**Which of the crystals that contain molybdenum has the wanted elastic constant C11**

Among 12 crystals that contain molybdenum, we look for an elastic constant C11 of 636.99 GPa within 20.00 GPa. Candidates are run one after another, with PBEsol in VASP 6.6.1.

Earlier calculations provide the following values of volume per atom for the candidates.

\begin{tabular}{lr}
\hline
candidate & volume per atom (Å³) \\
\hline
HfMoN (P3m1) & 13.427 \\
InMo3 (Fm-3m) & 16.385 \\
MoGe2 (I4/mmm) & 14.856 \\
TaMo2 (P4/mmm) & 16.005 \\
NbVMo2 (P4/mmm) & 15.204 \\
TiTaMoP3 (P3m1) & 14.808 \\
MoSb (WC type) & 19.270 \\
MoN (WC type) & 9.915 \\
WMoGe (R3m) & 15.610 \\
Ti2MoCN2 (I4/mmm) & 9.627 \\
CsMo2BiO8 (P-3m1) & 21.785 \\
Ta2CoMo (Heusler) & 15.184 \\
\hline
\end{tabular}

Earlier results show a trend for crystals that contain molybdenum. A larger volume per atom usually comes with a lower elastic constant C11. We choose candidates with this in mind.

The search begins with CsMo2BiO8. The result is 49.66 GPa.

This is too low, so we pick a crystal with a smaller volume per atom: MoN, at 9.915 Å³. It gives 650.99 GPa.

This is the crystal we wanted. We stop here.